For RbKCa2F6 (Fm-3m), find the strain along [001] under uniaxial stress that gives a band gap of 6.48 eV, to within 0.01 eV. You compute each setting with WC in SIESTA. You can run the calculation only at 0, +1, +2 and +3 %.

Run one uses 0 % and returns 6.51 eV.

The first value is too high, and the setting behind it already lies at the edge of the range. The remaining candidates all lie on one side, and +1 % comes next. It yields 6.47 eV. That meets the target within the tolerance. The search ends here, after two runs.